Among 14 crystals that contain tantalum, we calculate the density of one candidate at a time with PBEsol in VASP, looking for one within 0.300 g/cm³ of 5.543 g/cm³. Here is the known mean atomic mass for each candidate:

| candidate | structure | mean atomic mass (u) |
|---|---|---|
| Ta2PdO6 | Cmmm | 62.7 |
| TaNbSe5 | P2/m | 95.5 |
| ZrTa3C4 | Pm-3m | 85.3 |
| TaVNi6 | Pmm2 | 73.0 |
| TaB2 | R-3m | 67.5 |
| Ca2TaInO6 | I4/m | 47.2 |
| TaZn2 | Cmmm | 103.9 |
| Ta5NbN3 | Cm | 115.5 |
| Ti4TaN5 | Immm | 44.2 |
| K3TaNb2O9 | P4/mmm | 41.9 |
| Ta5VC4 | P-3m1 | 100.4 |
| HfTaC2 | P-3m1 | 95.9 |
| Ta2AsP | Amm2 | 116.9 |
| TaNbAl2 | Heusler | 82.0 |

Earlier results for crystals that contain tantalum offer a useful guide: those with a higher mean atomic mass mostly have a higher density as well.

Ta5VC4 goes first, and its density comes out at 13.219 g/cm³. The result is above the target, so we turn to a crystal with a lower mean atomic mass, namely K3TaNb2O9 (41.9 u), which gives 5.483 g/cm³. With this result, the search is over: this is the crystal we wanted, found after two runs.